### Setting the maximum zone-centre vibration frequency of CdTe (zinc blende) by means of the share of Cd replaced by Mg

This section determines the share of Cd replaced by Mg at which CdTe (zinc blende) has a maximum zone-centre vibration frequency of 274.94 cm⁻¹, to within 5.00 cm⁻¹, using PET-OMAD-S calculations in UPET. I could run the calculations only at the following settings: 0, 25, 50, 75 and 100 %.

The starting point was 50 %, where the value came out as 251.50 cm⁻¹.

As the result was below the target and its direction of change was not yet known, I tried 100 % next and obtained 273.31 cm⁻¹.

The result meets the target of 274.94 cm⁻¹ within the tolerance, which ended the search after two runs.